Picking one of the crystals of space group P-3m1 by its basal-plane phonon-limited resistivity at 300 K

I was looking for one among 8 crystals of space group P-3m1 with a basal-plane phonon-limited resistivity at 300 K of 15 μΩ cm, to within 1 μΩ cm. Each candidate was calculated in turn in the unnamed plane-wave code using PBEsol.

The Drude plasma energy of each candidate was already known from earlier calculations:

```
candidate  Drude plasma energy (eV)
TaMo2                           7.7
CuAuSn2                         7.8
HfTi2C3                         3.6
Al3Ni2                          5.4
Al3Pd2                          5.9
Al3Pt2                          5.4
WMoC2                           4.2
In3Pt2                          5.2
```

Earlier results for crystals of space group P-3m1 showed that those with a higher Drude plasma energy mostly had a lower basal-plane phonon-limited resistivity at 300 K, so I used that to guide the choice.

My first pick was Al3Ni2, with a result of 5 μΩ cm. The result fell short, so the next pick was HfTi2C3, which has a lower Drude plasma energy (3.6 eV). That gave 15 μΩ cm. That was within the tolerance of the target, so this crystal was the one I was looking for.